This entry records a search among 16 crystals with the cubic perovskite structure for a lattice parameter a of 4.000 Å, within 0.060 Å. I run LDA in VASP for one candidate at a time.

I already have the mean atomic mass for all candidates, as follows.

```
candidate	mean atomic mass (u)
KPbO3	58.9
SrIrO3	65.6
LiLaSe3	76.6
BaTlO3	77.9
NaMoO3	33.4
KZnF3	32.3
NaTiS3	33.4
NaTiO3	23.8
KZrO3	35.7
SrNbO3	45.7
NaTiTe3	90.7
TlSnCl3	85.9
NaTiSe3	61.6
LaCoO3	49.2
SrIrTe3	132.5
CsSnI3	126.5
```

For crystals with the cubic perovskite structure, earlier results suggest that the lattice parameter a is mostly larger when the mean atomic mass is higher. I pick the next candidate with this in mind.

My first calculation is for KZrO3. The result is 4.135 Å. To bring the value down I go to a lower mean atomic mass: KZnF3 at 32.3 u gives 3.978 Å. This crystal meets the target within the tolerance, and I stopped after two runs.